The aim of this experiment is to find the thickness of a film with (110) faces at which MgTe (zinc blende) has a mean nearest-neighbour distance of 2.7876 Å, with a tolerance of 0.0010 Å. The runs use PBE in GPAW. Calculations are available only at the following settings: 6.9, 11.5, 16.1 and 20.7 Å.

Starting at 6.9 Å, the result is 2.7612 Å. The starting setting was the most extreme one available, and the value it produced was too low. It follows that the answer must lie among the settings on one side only. The next step therefore takes 16.1 Å, with the result 2.7816 Å. The last step was not yet far enough. The next setting, 20.7 Å, lies beyond it and gives 2.7883 Å. That is within the tolerance, and no further run is needed.

The following table gathers the runs described so far, listed in the sequence in which they were performed.

```
thickness (Å)	mean nearest-neighbour distance (Å)
6.9	2.7612
16.1	2.7816
20.7	2.7883
```